Our question is at what strain along [0001] under uniaxial stress the volume per atom of WSe2 (P6_3/mmc) reaches 18.387 Å³, allowing a tolerance of 0.040 Å³. To answer it, we run calculations with GFN1-xTB in tblite. Only -4.5, -3, -1.5 and 0 % are available as settings for the runs, and any answer must be chosen from among them.

Our first calculation, at 0 %, yields 18.851 Å³. Because the current value is too high, we need to push it the other way. Here a basic physical fact helps: stretching a crystal usually gives it more volume. Following it, we choose -1.5 % and obtain 18.601 Å³. From a linear estimate based on the latest two runs, the target should be reached at about -2.8 %. We choose -3 % as the nearest setting and obtain 18.371 Å³. That result is close enough to the target, 18.387 Å³, and the search ends after three runs.